Pressure needed for a chosen density in RbHgBr3 (cubic perovskite)

For RbHgBr3 (cubic perovskite), we look for the pressure that brings the density to 5.75 g/cm³, to within 0.03 g/cm³, using PBEsol calculations in VASP 6.6.1. Runs can be done only at 0, 1, 2, 3 and 4 GPa, and at no other settings.

At 0 GPa, the first result is 5.19 g/cm³. The value so far is too low. Since pressure raises the density, the next run uses 2 GPa, which gives 5.51 g/cm³. Right direction, but still short of the target. The next run is further along, at 3 GPa, and gives 5.64 g/cm³. By a linear estimate from the last two points, the target sits at about 3.8 GPa. The run at 4 GPa, the closest available, gives 5.77 g/cm³. Close enough to 5.75 g/cm³, so no further runs are needed.